The transverse strain of TaN (P-62m) depends on the strain along [0001] under uniaxial stress. Which strain along [0001] under uniaxial stress gives 0.405 %, within 0.050 %? MACE-MPA-0 calculations in MACE are used to find out. Runs are available only at -1.6, -0.8, +0.8 and +1.6 %.

Starting at -1.6 % gives 0.515 %.

So far the value is too high. The search moves to -0.8 % because a crystal that is stretched in one direction usually shrinks across it. Result: 0.257 %.

Neither -1.6 % nor -0.8 % gives a result within the tolerance, though 0.405 % lies between the two. The best available is -1.6 %, which gives 0.515 %. Interpolating linearly gives about -1.26 % for the target.